Selecting from crystals of space group Pmmm by density of states near the Fermi level

Sought is the one among 13 crystals of space group Pmmm whose density of states near the Fermi level equals 0.307 states/eV per atom within 0.020 states/eV per atom. Each candidate is calculated in turn with LDA using Elk. With PBEsol, the crystal structures had been relaxed prior to the calculations reported here.

The mean atomic mass, already known, is listed for each candidate below.

| candidate | mean atomic mass (u) |
|---|---|
| ZrTi2VSi4 | 43.8 |
| Pd3Pt3Si2 | 120.1 |
| Pd2Pt2SiGe | 117.3 |
| TiVC2 | 30.7 |
| AlGaCu | 53.4 |
| TiPtSi2 | 74.8 |
| HfPtSi2 | 107.4 |
| TiVGe2 | 61.0 |
| TiVSi2 | 38.7 |
| Cr3GaB4 | 33.6 |
| Pd2Pt2GeSn | 132.4 |
| HfTi2NbSi4 | 59.9 |
| Ti2TaAl3 | 59.6 |

In earlier results for crystals of space group Pmmm, those with a higher mean atomic mass were mostly the ones with a lower density of states near the Fermi level. This is used to pick the next candidate.

For TiPtSi2, the first candidate, the result is 0.548 states/eV per atom. Too high. Moving to a higher mean atomic mass, the next choice is Pd2Pt2GeSn (132.4 u), which yields 0.273 states/eV per atom. Next is Pd3Pt3Si2, with a mean atomic mass of 120.1 u, closest among the remaining candidates to the estimate of 125.3 u from a straight line through the last two results. It gives 0.314 states/eV per atom. With this crystal found, the search is complete after three runs.